## Which of the single layers has the wanted electron affinity

The electron affinity of 10 single layers is not yet known. One with 4.974 eV, within 0.070 eV, is wanted. They are calculated one at a time with rSCAN in GPAW. The crystal structures used here were relaxed beforehand with r2SCAN+D3(BJ). Earlier calculations give the band gap for each candidate. They are listed below.

| candidate | band gap (eV) |
|---|---|
| SiS2 | 2.059 |
| GaTe | 1.819 |
| GaSe | 2.557 |
| BiClO | 3.167 |
| AlCl3 | 6.265 |
| ZrHfSe4 | 0.874 |
| Bi2Se3 | 1.196 |
| MoS2 | 1.736 |
| Hf3Se5S | 1.058 |
| YCl3 | 5.518 |

Among single layers, those with a larger band gap mostly have a smaller electron affinity. Earlier results show this. The search uses it.

BiClO goes first and gives 4.574 eV. The value is too low. So the next pick is GaSe, whose band gap is smaller, at 2.557 eV. It gives 3.564 eV. The rule of thumb fails for GaSe, since the result moved away from the target. More than the band gap plays a role. The search goes on. Since the result falls short of the target, I choose ZrHfSe4, with a smaller band gap of 0.874 eV. It yields 5.101 eV. The linear estimate from the last two results is a band gap of about 1.013 eV. Among the remaining candidates, Hf3Se5S is nearest, with 1.058 eV. The result is 4.992 eV. This is the crystal sought. The search took four runs.